We are looking for a minimum direct gap of 1.638 eV, within 0.100 eV, among 11 crystals of space group Immm. The minimum direct gap is calculated for one crystal at a time, with LDA in CP2K 2026.2. A relaxation with PBEsol provided the crystal structures for these calculations. The candidates and their known mean atomic mass are as follows.

```
candidate  mean atomic mass (u)
Y4InN5                    54.05
Mg4ZnO5                   24.26
Ag5Br2Cl3                 80.55
Al4InN5                   29.28
Sc2GaN3                   33.61
Sc2InN3                   41.13
K3Na2Cl5                  34.05
Mg2ZnO3                   27.00
Y2Sc2InN5                 45.26
Sc4InN5                   36.47
Sc2AlN3                   26.49
```

Among crystals of space group Immm, a higher mean atomic mass has mostly gone with a smaller minimum direct gap in earlier results, which tells us where to look.

The first candidate is Ag5Br2Cl3. Its minimum direct gap comes out as 0.537 eV. This is too low, so a crystal with a lower mean atomic mass is chosen next: Y2Sc2InN5, with a mean atomic mass of 45.26 u. It gives 0.543 eV. Being below the target, the result points to a lower mean atomic mass. For K3Na2Cl5 (mean atomic mass 34.05 u), the calculation gave 4.688 eV. Using a linear estimate through the last two points, we aim for a mean atomic mass of about 42.30 u. That leads us to Sc2InN3, with 41.13 u, and the result is 1.539 eV. That matches the target of 1.638 eV, so the search ends with this crystal.